The question is at which biaxial strain in the (111) plane the mean nearest-neighbour distance of WO3 (ReO3 type) reaches 1.9145 Å, within 0.0010 Å, and PBEsol calculations in CP2K 2026.2 are used to find it. We can run the calculation at 0, +1.2, +2.4 and +3.6 % and at no other setting.

The search begins at 0 %, which gives 1.8937 Å.

The value so far is too low, and since stretching a crystal usually moves its atoms apart, the next setting to try is +1.2 %, which gives 1.9002 Å.

A linear estimate from the last two results points to roughly +3.8 %. Running at +3.6 %, the nearest setting to that, gives 1.9142 Å.

This is close enough to the target of 1.9145 Å, and the search ends after three runs.